## Searching crystals of four elements for a target mean nearest-neighbour distance

We look for a crystal among 16 crystals of four elements whose mean nearest-neighbour distance is 1.99 Å, to within 0.03 Å. Each candidate is calculated separately with LDA, using SIESTA.

Each candidate is listed below with its mean atomic mass, which is known in advance.

| candidate | structure | mean atomic mass (u) |
|---|---|---|
| Mo4TeSe5S2 | P3m1 | 80.9 |
| Ga3SbAsP | P3m1 | 72.8 |
| NbVCr2O8 | Pmmm | 31.3 |
| MnCu2SnS4 | I-42m | 53.6 |
| GaAuTeSe | P-3m1 | 118.3 |
| Ga2BAs2P | Imm2 | 55.2 |
| Li2WGeO6 | R-3 | 36.6 |
| In2AgAuS4 | I-4 | 82.8 |
| AlIn4As3P2 | R3m | 77.3 |
| ZrWSeS3 | P3m1 | 75.0 |
| Y2CuAgO4 | P-6m2 | 51.7 |
| Ta3Nb3C2N4 | Pmm2 | 75.1 |
| Sr2CdPdO4 | P4/mmm | 57.3 |
| ScAlInN3 | P3m1 | 38.1 |
| HfVSiGe | Pmm2 | 82.5 |
| CuCSN | P6_3mc | 30.4 |

Previous results for crystals of four elements suggest a rule we can use here: a higher mean atomic mass mostly comes with a larger mean nearest-neighbour distance. We pick candidates accordingly.

We begin with Sr2CdPdO4. Result: 2.11 Å. That is too high, so a crystal with a lower mean atomic mass is next: Y2CuAgO4, with a mean atomic mass of 51.7 u. It gives 2.00 Å. This crystal is therefore the one we were looking for, and the search ends after two runs.